### Solution: tuning the band gap of CsAlO2 (Fd-3m) through the biaxial strain in the (001) plane

Here I determine the biaxial strain in the (001) plane at which CsAlO2 (Fd-3m) reaches a band gap of 6.129 eV, within 0.010 eV, by calculation with HSE06@PBE in GPAW. The structures used here had already been relaxed with PBEsol. The settings available to me are -1, 0, +1 and +2 %, and nothing in between.

The first run, at 0 %, gives 6.219 eV. The value is above the target. To learn which direction lowers it, I run a second point at -1 % and get 6.265 eV. A linear estimate from the last two runs puts the target at about +2.0 %. I use the nearest setting, +2 %, and obtain 6.034 eV. From the last two points, a straight line gives roughly +0.8 %. The closest setting I can use is +1 %, and it gives 6.135 eV. That is close enough to the target of 6.129 eV, and I stop.